The longitudinal speed of sound is to be 4.597 km/s, within 0.090 km/s, for one of 9 crystals that contain hydrogen. Candidates are calculated singly with MACE-MPA-0, using MACE 0.3.16.

The candidates and their volumes per atom, as found in earlier calculations, are given in the table.

\begin{tabular}{lrr}
\hline
candidate & structure & volume per atom (Å³) \\
\hline
K2PtH6 & Fm-3m & 14.993 \\
ZrFeH2 & Cmmm & 9.034 \\
Ba4AlGa3Si4H4 & P3m1 & 20.890 \\
CaMgH4 & P2\_1/m & 10.822 \\
K2Na2HCl3 & I4/mmm & 26.295 \\
YTi2CoH6 & Amm2 & 8.600 \\
YGaH2O4 & Pm & 10.033 \\
Mg2SiH2O5 & Imm2 & 12.040 \\
NiPdH4S2O10 & P-1 & 11.138 \\
\hline
\end{tabular}

Earlier results for crystals that contain hydrogen show that those with a larger volume per atom mostly have a lower longitudinal speed of sound. This guides the choice.

We begin with ZrFeH2, which gives 5.875 km/s. The result is too high, so a crystal with a larger volume per atom comes next: Mg2SiH2O5, with a volume per atom of 12.040 Å³. It gives 6.907 km/s. For Mg2SiH2O5 the value moved the wrong way, so the volume per atom is clearly not the only factor. The search carries on. Since the value exceeds the target, we choose a larger volume per atom: K2Na2HCl3 (26.295 Å³), which gives 4.127 km/s. Below target, so the next candidate has a smaller volume per atom. This is Ba4AlGa3Si4H4, at 20.890 Å³, giving 4.567 km/s. This is the crystal we were looking for, so the search ends here.